## Biaxial strain in the (001) plane and the maximum zone-centre phonon frequency without LO shift of CoSi2 (fluorite)

Target: a maximum zone-centre phonon frequency without LO shift of 370.2 cm⁻¹ (within 1.0 cm⁻¹) for CoSi2 (fluorite). The biaxial strain in the (001) plane is varied and each setting is calculated with PET-OMat-S in UPET. The entries for this crystal cover -4.5, -3, -1.5 and 0 % and no other settings.

The first run, at 0 %, gives 341.6 cm⁻¹.

Because the first run, at the end of the range, gave too low a value, all remaining candidates lie on one side. The next is -3 %, with a result of 350.2 cm⁻¹.

Right direction, not far enough: the next run is at -4.5 %, giving 370.3 cm⁻¹.

The result lies within the tolerance, and the search stops here.

Interpolating between runs gives about -4.49 % for exactly 370.2 cm⁻¹.